We want to find the pressure at which Zr (hcp) has a maximum zone-centre phonon frequency without LO shift of 171 cm⁻¹, within 1 cm⁻¹. The runs are done with PBEsol in VASP. Keep in mind that calculations are available only at 0, 1.5, 3 and 4.5 GPa, so the answer has to be one of these settings.

At 3 GPa, the first calculation yields 175 cm⁻¹. This is too high, and one run does not tell us which way to go. A second run at 0 GPa gives 162 cm⁻¹. The linear estimate through the last two runs is about 2.1 GPa. At 1.5 GPa, the nearest setting available, the result is 169 cm⁻¹. There is no setting that works. The target of 171 cm⁻¹ falls between the results of the neighbouring settings 1.5 GPa and 3 GPa, and neither result is close enough. We take 1.5 GPa, the closer of the two, which gives 169 cm⁻¹. Connecting the two results with a straight line, the target is reached at about 2.0 GPa.